The task is to find the strain along [0001] under uniaxial stress at which ZnCdSn2O6 (R3) has a volume per atom of 12.78 Å³, within 0.01 Å³, using MACE-MPA-0 in MACE 0.3.16. The choice is limited to 0, +0.75, +1.5 and +2.25 %, since runs are possible only there.

The first result, at +0.75 %, is 12.71 Å³. The value so far is too low. Since stretching a crystal usually gives it more volume, the next setting is +1.5 %, which gives 12.77 Å³. The search therefore ends, since the result is within the tolerance.